# Matching a required ionisation energy across films that contain gallium

Which of the 11 films that contain gallium has an ionisation energy of 5.9 eV, within 0.1 eV? To answer this, candidates were calculated one after another with PBEsol in GPAW. The structures were not relaxed in this step but had already been optimised with PBE. Values of band gap for each candidate, taken from earlier calculations, are listed below.

| candidate | crystal structure | film | band gap (eV) |
|---|---|---|---|
| GaSb(110) | zinc blende | 4.4 Å | 1.0 |
| Al10Ga5Sb6As9(100) | – | 10 Å, Sb at the surface | 0.3 |
| AlGa2InP4(010) | Cm | 7.9 Å | 1.7 |
| Ga2SbAs(11-20) | P3m1 | 10.6 Å | 0.7 |
| AlGaIn2P4(11-20) | P3m1 | 8.1 Å | 1.8 |
| Ga2PN(11-20) | P3m1 | 5.3 Å | 1.0 |
| GaAlN2(010) | Pmc2_1 | 16.5 Å | 2.2 |
| GaInSbP(11-20) | R3m | 6.4 Å | 0.2 |
| Ga2AsP(11-20) | – | 8 Å, As at the surface | 1.6 |
| GaAlP2(11-20) | R3m | 5.8 Å | 0.5 |
| GaAlSb2(11-20) | R3m | 8.8 Å | 0.7 |

Earlier data for films that contain gallium suggest that the band gap and the ionisation energy vary together: where the band gap is larger, the ionisation energy is mostly higher as well. The choice of candidates followed this pattern.

Ga2SbAs(11-20) was calculated first, with an ionisation energy of 4.8 eV. Since the value was too low, GaAlN2(010) was calculated next, its band gap of 2.2 eV being larger. The result was 5.8 eV. As the value lies within the tolerance, this is the crystal sought, found after two runs.